At what share of Sb replaced by As does the lattice parameter a of InSb (zinc blende) reach 6.459 Å, to within 0.020 Å? We answer this with calculations using r2SCAN in the unnamed code. The settings at which a run can be made are 0, 25, 50, 75 and 100 %, and none besides.

The first run, at 50 %, gives 6.337 Å. Since the result is too low and its trend is not yet known, a second calculation is carried out at 25 %, giving 6.448 Å. This meets the target of 6.459 Å within the tolerance, and the search ends after two runs.